**Selection of a crystal by density from crystals of space group F-43m**

Which of 10 crystals of space group F-43m comes to a density of 9.02 g/cm³, within 0.30 g/cm³, was determined through successive PBE calculations in VASP, one candidate per run. Each candidate's mean atomic mass, which is known in advance, appears in the following table.

| candidate | mean atomic mass (u) |
|---|---|
| TiTaAlMo | 87.9 |
| ZnSeO4 | 34.7 |
| MoTeS | 85.2 |
| LiMgHgPd | 84.6 |
| ScZnAlPd | 60.9 |
| MgSc2N2F2 | 25.7 |
| AlCoNiIr | 84.2 |
| AlCoAgIr | 96.5 |
| Mg2TlCd | 91.3 |
| AlCu2Ru | 63.8 |

The choice was guided by earlier results for crystals of space group F-43m, in which a higher mean atomic mass usually accompanied a higher density. The first candidate is MgSc2N2F2, whose density comes out as 3.17 g/cm³. Too low a value calls for a higher mean atomic mass, so LiMgHgPd, with 84.6 u, follows and gives 8.11 g/cm³. The straight line connecting the two most recent results reaches the target at a mean atomic mass of about 95.4 u, so AlCoAgIr, with 96.5 u, is calculated next. It gives 11.25 g/cm³. A straight line through the last two results puts the target at a mean atomic mass of about 88.0 u. Of the remaining candidates, TiTaAlMo comes closest with 87.9 u, and it gives 8.87 g/cm³. This crystal is therefore the one that was sought, and the search ended there.